**SiGe3Sn2 (Cm): finding the strain along [010] under uniaxial stress that gives the wanted volume per atom**

The task: find the strain along [010] under uniaxial stress at which SiGe3Sn2 (Cm) has a volume per atom of 26.00 Å³, within 0.01 Å³. We use PET-OMAD-S in UPET for each run. Only a fixed set of settings can be run: 0, +0.5, +1 and +1.5 %.

First run: at 0 %, we get 25.84 Å³. The last value was too low. Since stretching a crystal usually gives it more volume, the right move is toward +1 %. The result there is 25.95 Å³.

Using a straight line through the last two runs, we expect the target near +1.45 %. The closest setting is +1.5 %, and it gives 26.00 Å³. Good, that is within the tolerance. No more runs are needed.